This section finds the pressure that gives InN (wurtzite) a change in volume per atom of −3.3 %. The tolerance is 0.4 %. PBEsol calculations in VASP are used. Runs are possible only at 5, 10, 15 and 20 GPa.

A first calculation at 20 GPa yields −10.8 %.

The search started at an end of the range. That result is too low. The remaining settings all lie on one side. We run 10 GPa next and obtain −6.2 %.

A straight line through the last two runs reaches the target at about 3.7 GPa. The nearest available setting is 5 GPa. It gives −3.4 %.

This is within the tolerance, so the search ends.